The aim is to find which of 10 films with (11-20) faces has an ionisation energy of 5.252 eV, within 0.030 eV. The ionisation energy is calculated for one candidate at a time with LDA in GPAW. These calculations used structures relaxed in advance with PBE. For each candidate, the band gap has been determined in earlier calculations:

```
candidate         crystal structure    film  band gap (eV)
Ga2SbAs(11-20)                  R3m  10.6 Å           0.38
B3SbP2(11-20)                  P3m1   6.8 Å           0.24
Sb(11-20)                      R-3m   6.6 Å           0.34
In2SbAs(11-20)                 P3m1   9.1 Å           0.79
CuAgBr2(11-20)                 P3m1   8.3 Å           1.10
PbSnS2(11-20)                  R-3m   8.4 Å           1.03
Cd2HgSeS2(11-20)               P3m1   4.3 Å           1.61
GaInAsN(11-20)                 P3m1   5.7 Å           0.34
AlGaBiAs(11-20)                 R3m  10.8 Å           0.20
Cd2SeS(11-20)                  R-3m   4.0 Å           0.97
```

Earlier results for films with (11-20) faces show that a larger band gap mostly goes with a higher ionisation energy. This tendency guided the choice of candidates. Cd2HgSeS2(11-20) is calculated first and gives 6.020 eV. This result is too high, so a crystal with a smaller band gap is taken next: In2SbAs(11-20), with 0.79 eV. It gives 5.119 eV. A linear estimate from the last two results places the target near a band gap of 0.91 eV. The closest remaining candidate is Cd2SeS(11-20) (0.97 eV), which gives 5.585 eV. The search ended without a result. On the evidence of the computed values and the rule that guided the selection, the sought crystal would have a band gap between 0.79 eV and 0.97 eV, but none of the remaining untried candidates falls within that range. The closest value obtained was that of In2SbAs(11-20), at 5.119 eV.